Tuning the band gap of LuVO4 (I4_1/amd) by strain along [001] under uniaxial stress

For LuVO4 (I4_1/amd) we search for the strain along [001] under uniaxial stress that gives a band gap of 4.523 eV within 0.006 eV. Each run is an HSE06 calculation in the unnamed code. We did not relax the structures again here. They come from an earlier relaxation with r2SCAN. Runs are possible only at -1.2, 0, +1.2 and +2.4 %.

At 0 % the result is 4.479 eV.

We are below the target and do not yet know which way to move. So the next run is at −1.2 %, which gives 4.521 eV. This is close enough to the target of 4.523 eV, and the search stops after two runs.